In2Se3 (P6_1): reaching a target strain normal to the plane by varying the biaxial strain in the (0001) plane

The strain normal to the plane of In2Se3 (P6_1) depends on the biaxial strain in the (0001) plane. Which biaxial strain in the (0001) plane gives -0.7 %, within 0.1 %? PBEsol calculations in VASP are used to find out. Runs are available only at -1, -0.5, +0.5 and +1 %.

The search starts at +0.5 %. The result is -0.4 %. Current value: too high. It is known that a crystal that is stretched in a plane usually gets thinner across it. That points to +1 %, which gives -0.7 %. That is close enough to -0.7 %. Search done after two runs.